**Finding the pressure at which SiPbP2 (R3m) reaches a target lattice parameter a**

The aim is to find the pressure at which SiPbP2 (R3m) has a lattice parameter a of 3.757 Å, within 0.010 Å. Each run is an rVV10 calculation in the unnamed code. Runs are possible at 0, 2, 4 and 8 GPa only.

The first run, at 4 GPa, gives 3.697 Å. The result so far is too low, and pressure usually shortens the lattice parameters. This points to 0 GPa. Result: 3.804 Å.

The last two results, joined by a straight line, reach the target at about 1.8 GPa. At 2 GPa, the nearest available setting, the result is 3.755 Å. That meets the target of 3.757 Å. Search complete.